What we set out to find was the strain along [0001] under uniaxial stress that brought the maximum zone-centre phonon frequency without LO shift of Al2GaSbP2 (P3m1) to 394.83 cm⁻¹ within 0.90 cm⁻¹, using PBEsol calculations in VASP 6.6.1. Only the settings 0, +1, +2 and +3 % are admissible for the calculations.

To begin with we ran at 0 %, and the result was 411.81 cm⁻¹. That first run, at the outermost setting, gave a value that was too high. Nothing lay past it, so we went the other way to +1 %, and the result was 406.31 cm⁻¹. Going by a straight line through the two latest results, the target sat at roughly +3.1 %. The closest setting on offer was +3 %, which came out at 394.69 cm⁻¹. So we had hit the target within the tolerance and stopped.